### Finding the right thickness of a film with (110) faces for a chosen electron affinity in MgO (zinc blende)

At which thickness of a film with (110) faces does the electron affinity of MgO (zinc blende) reach 2.420 eV, within 0.007 eV? Calculations with MS2 in VASP can answer this. A separate method, r2SCAN, was used earlier to relax the crystal structures. Runs were possible at a fixed set of settings only. These were 6.5, 11.4, 16.3 and 21.2 Å.

A first calculation at 21.2 Å gives 2.370 eV. A value that is too low at an end of the range leaves just one direction to go. So the search moves to 11.4 Å. This run gives 2.422 eV. That is within the tolerance, and the search ends.